## Search over biaxial strain in the (0001) plane for a chosen band gap in Ba2TaBiO6 (R-3)

This section records a search for the biaxial strain in the (0001) plane that brings the band gap of Ba2TaBiO6 (R-3) to 2.541 eV, with a tolerance of 0.006 eV. All runs use PBE in VASP 6.6.1. Calculations are available only at the following settings: -3, -2, -1 and 0 %.

At 0 %, the first run yields 2.597 eV.

The first run was made at a setting at one end of the range, and its value was too high, so only settings on one side remain. The next run therefore uses -2 %, which gives 2.543 eV. That is close enough to 2.541 eV, and no further runs are made. In total two runs were needed.